Which of the crystals of four elements has the wanted effective electron mass?

Consider 11 crystals of four elements. Using PBE in GPAW, we calculate the effective electron mass candidate by candidate until one reaches 0.673 mₑ within 0.030 mₑ. The crystal structures used here had been relaxed beforehand with another method, PBEsol. Earlier calculations give the band gap of each candidate, as listed in the table below.

| candidate | structure | band gap (eV) |
|---|---|---|
| HfAg4Se2S2 | P-42_1m | 1.0 |
| YScIn2N4 | Pmm2 | 1.5 |
| BaSrNF | R3m | 1.6 |
| ScHf2TaO8 | I-4 | 3.8 |
| CsNaPb2Cl6 | P4/mmm | 1.9 |
| LuTaGe2O6 | Fm-3m | 1.2 |
| Sc2AlBiO6 | Cm | 1.8 |
| YScAl2N4 | Pmm2 | 0.8 |
| Al3GaSb2As2 | Pmm2 | 0.6 |
| BaSrHf2O6 | P4/mmm | 3.7 |
| Ba3Sn4PbO12 | Pmm2 | 1.4 |

Earlier results give a useful hint here. For crystals of four elements, a larger band gap mostly goes together with a larger effective electron mass, so we can use the band gap of each candidate to guide the choice.

The search opens with HfAg4Se2S2, whose effective electron mass is 0.275 mₑ.

The value lies below the target, so the next candidate should have a larger band gap. We take Sc2AlBiO6, with 1.8 eV, and obtain 1.065 mₑ.

A straight line through the last two results puts the target at a band gap of about 1.4 eV. Of the candidates left, Ba3Sn4PbO12 comes nearest with 1.4 eV, and it gives 0.338 mₑ.

A linear estimate from the last two points places the target at a band gap of roughly 1.6 eV. We therefore take BaSrNF (1.6 eV), the nearest of those left, and obtain 0.677 mₑ.

This is the crystal we were looking for, and it took four runs to find it.